For Si2GeC (P6_3mc), which thickness of a film with (10-10) faces gives a density of states near the Fermi level of 0.23 states/eV per atom, within 0.01 states/eV per atom? I find out by running PBE+D3(BJ) calculations in CP2K 2026.2. For the structures themselves I relied on a prior relaxation with PBEsol. You can choose among 5.9, 8.8, 11.8 and 14.7 Å, since these are the settings at which runs can be done.

Starting at 5.9 Å, I obtain 0.43 states/eV per atom. My first run already used a setting at one end of the range, and its value came out too high. That leaves only settings on one side, so I try 8.8 Å next. It gives 0.37 states/eV per atom. Still not far enough, although the direction is right. The run at 11.8 Å gives 0.26 states/eV per atom. That step was in the right direction, though too small. At 14.7 Å, further along, I get 0.22 states/eV per atom. This is close enough. The answer is 14.7 Å, with 0.22 states/eV per atom.

The table below lists all the runs I have just described, in the order in which I made them.

| thickness (Å) | DOS within 0.2 eV of the Fermi level (states/eV per atom) |
|---|---|
| 5.9 | 0.43 |
| 8.8 | 0.37 |
| 11.8 | 0.26 |
| 14.7 | 0.22 |